Screening of crystals of space group I-4 for a target volume per atom

Among 12 crystals of space group I-4, a crystal with a volume per atom of 25.7 Å³, within 0.3 Å³, is sought. Candidates are calculated one after the other with PET-OMAD-S in UPET. The mean atomic mass of each candidate is already known and is listed below.

| candidate | mean atomic mass (u) |
|---|---|
| ZnCu2SiSe4 | 67.06 |
| SnSiO4 | 35.13 |
| LiIn2CuSe4 | 77.00 |
| ZnGa2S4 | 47.58 |
| TiZnCdSe4 | 77.36 |
| HfCuAgHgS4 | 84.84 |
| Al2CdS4 | 42.09 |
| CaMgW2Se8 | 88.65 |
| BaCaWMoO8 | 48.77 |
| ZnCdGe2As4 | 77.84 |
| GaInAg2Te4 | 113.84 |
| GaCu2BSe4 | 65.44 |

Earlier results for crystals of space group I-4 show that those with a higher mean atomic mass mostly have a larger volume per atom. This trend is used to guide the choice of candidates.

A first calculation was made for GaCu2BSe4, giving 18.9 Å³.

The value is too low. The search moves to a higher mean atomic mass. For GaInAg2Te4, with 113.84 u, the result is 31.6 Å³.

Drawing a straight line through the last two results gives a mean atomic mass of about 91.35 u for the target. Among those left, CaMgW2Se8 (88.65 u) is nearest, and it yielded 25.7 Å³.

This crystal is therefore taken to be the one sought, and the search is concluded after three runs.